Cd2TeSe (R3m): steering its maximum zone-centre phonon frequency without LO shift with the biaxial strain in the (0001) plane

Calculations with PET-OMAD-S in UPET 0.3.1 are used to find the biaxial strain in the (0001) plane at which the maximum zone-centre phonon frequency without LO shift of Cd2TeSe (R3m) comes to 171.3 cm⁻¹, within 0.3 cm⁻¹. The available runs cover -2, -1, 0, +1 and +2 % and nothing in between.

The search opens at 0 %, where the result is 173.1 cm⁻¹. The value is above the target. One point gives no direction, so we try +2 % next and get 170.7 cm⁻¹. The target lies between the results at 0 % and +2 %, so the next run goes to +1 %, between the two. It gives 171.4 cm⁻¹. The value meets the target of 171.3 cm⁻¹ within the tolerance. The search is complete after three runs. Between the runs, interpolation puts the exact value of 171.3 cm⁻¹ at about +1.14 %.